# Picking a crystal by minimum direct gap from among crystals of three elements

Let's find a crystal among 13 crystals of three elements whose minimum direct gap is 1.546 eV, within 0.200 eV. We run VASP with DD-r2SCANH on one candidate at a time. The geometry of each crystal comes from an earlier relaxation with r2SCAN. For every candidate we already know the mean atomic mass, listed below.

| candidate | mean atomic mass (u) |
|---|---|
| ScAuO2 (P6_3/mmc) | 68 |
| NaBeBi (P6_3/mmc) | 80 |
| TaAgO3 (cubic perovskite) | 67 |
| Si3SnO8 (Cmmm) | 28 |
| YBiO3 (P-3m1) | 69 |
| V2MoO8 (Cmm2) | 30 |
| LuInN2 (I4_1/amd) | 79 |
| ScAuS2 (R-3m) | 77 |
| CsCd4P3 (P4/mmm) | 84 |
| ZrGeO4 (I4_1/a) | 38 |
| Sr6GeO8 (Fm-3m) | 48 |
| CuSbS2 (Pnma) | 62 |
| MgCdO2 (R3m) | 42 |

Earlier results give a useful rule for crystals of three elements: where the mean atomic mass is higher, the minimum direct gap is mostly smaller. We let this guide the choice. We start with TaAgO3, and its minimum direct gap comes out as 4.050 eV. Too high. CsCd4P3, whose mean atomic mass is 84 u, is higher in mean atomic mass and gives 1.175 eV. A straight line through the last two results puts the target at a mean atomic mass of about 82 u. Of the crystals left, NaBeBi comes closest with 80 u, and it gives 1.565 eV. That settles it: this is the crystal we were looking for, found after three runs.